Using UPET 0.3.1 with PET-OMat-S, runs for Cu3PS4 (Pmn2_1) at different values of share of S replaced by Sb are made until the lattice parameter b comes within 0.01 Å of 6.33 Å. Runs can be done at 0, 3.12, 6.25 and 12.5 % only.

Starting point 6.25 % yields 6.39 Å. That is too high, and one run does not show which way to move, so a second run goes at 12.5 %. It gives 6.48 Å.

Drawing a straight line through the two latest results puts the target at about 2.1 %, so 3.12 % is used as the nearest available setting. Result: 6.36 Å. The target should fall at about 0.8 %, going by a straight line through the last two runs. 0 % is the nearest available choice and gives 6.33 Å. That is within tolerance, so the search stops here.

The table below collects every run so far, in order of execution.

```json
[
  {"share replaced (%)": 6.25, "b (Å)": 6.39},
  {"share replaced (%)": 12.5, "b (Å)": 6.48},
  {"share replaced (%)": 3.12, "b (Å)": 6.36},
  {"share replaced (%)": 0, "b (Å)": 6.33}
]
```